For K2NaCl3 (I4/mmm), the biaxial strain in the (001) plane is sought at which the minimum direct gap equals 5.676 eV within a tolerance of 0.008 eV. The minimum direct gap is calculated with r2SCAN using VASP. The geometries were not optimized with the present method. They had been relaxed with PBE in advance. Calculations are available only at -3, -2, -1 and 0 %.

Initially, a run is made at -3 %. It returns 5.727 eV. A value that is too high at the very edge of the range leaves only one direction open. Accordingly, -1 % is tried next, with a result of 5.623 eV. A linear estimate from the last two runs places the target at about -2.0 %. The run is made at -2 %, the nearest available setting, and gives 5.675 eV. With this result inside the tolerance, the search is complete after three runs.